Finding a crystal with a chosen density among crystals that contain gallium

Our task is to find, among 13 crystals that contain gallium, a crystal whose density is 9.06 g/cm³, within 0.20 g/cm³. We use PET-MAD-S 1.6 in UPET 0.3.1 and calculate one candidate after another. We already have the mean atomic mass for all candidates, as listed here:

```
candidate       structure  mean atomic mass (u)
Al3Ga4Sb3As4          R3m                    73
YTaGa2As2            F222                    93
GaIn2AsP2              Cc                    73
Al5Ga3As4P4            Cm                    48
Al2Ga4Sb3N3            Cm                    62
Al2GaCd3Sb3Te3         Cm                   101
AlGa3In2N6             Cm                    46
GaBi               P4/mmm                   139
Al2GaP3             I-4m2                    36
YGa2B3N6             P3m1                    29
LuGaIn2            P4/mmm                   119
GaInCu2Te4            I-4                   103
GaIn4P5               R3m                    68
```

To choose well, we use what earlier results show for crystals that contain gallium, namely that a higher mean atomic mass mostly comes with a higher density.

The first candidate is GaIn2AsP2, which gives 4.91 g/cm³.

To bring the value up, we go to a crystal with a higher mean atomic mass: GaBi, at 139 u. This gives 8.86 g/cm³.

This crystal meets the target of 9.06 g/cm³, so no more candidates need to be checked. In total the search took two runs.